The aim is to identify, among 10 crystals with the Heusler structure, one with a Fermi velocity of 10.136 ×10⁵ m/s within 0.300 ×10⁵ m/s. The candidates are calculated one after the other with PBE in GPAW.

Values of the volume per atom are available from earlier calculations for all candidates and are summarised in the following table.

| candidate | volume per atom (Å³) |
|---|---|
| Ag2AuSn | 19.70 |
| LiGa2Au | 16.60 |
| In2NiSn | 21.93 |
| CaInAu2 | 22.01 |
| AlRu2W | 14.38 |
| MnAlFe2 | 11.49 |
| Ni2RuSi | 11.93 |
| MnNi2Ge | 12.23 |
| Li2MnSn | 16.65 |
| Li2CuSn | 15.79 |

In earlier results for crystals with the Heusler structure, the Fermi velocity mostly rises with the volume per atom, a larger volume per atom going with a higher Fermi velocity. This trend guides the selection.

A value of 10.454 ×10⁵ m/s results for LiGa2Au, the first candidate.

Since the value exceeds the target, a candidate with a smaller volume per atom is chosen, namely Li2CuSn (15.79 Å³). The calculation yields 10.272 ×10⁵ m/s.

Since this value lies within the tolerance, the crystal is identified as the one that was sought, two runs having been made in all.